I searched for the strain along [001] under uniaxial stress that gave GaPt3 (Cu3Au type) a volume per atom of 15.35 Å³ within 0.01 Å³, calculating each setting with PBE in Quantum ESPRESSO. Runs were possible at 0, +1.5, +3 and +4.5 % and at no other settings.

I started at 0 %, which gave 15.28 Å³. With the result too low, I used the fact that stretching a crystal usually gives it more volume to pick the side of the next step. +1.5 % gave 15.35 Å³. The result was within the tolerance, which ended the search after two runs.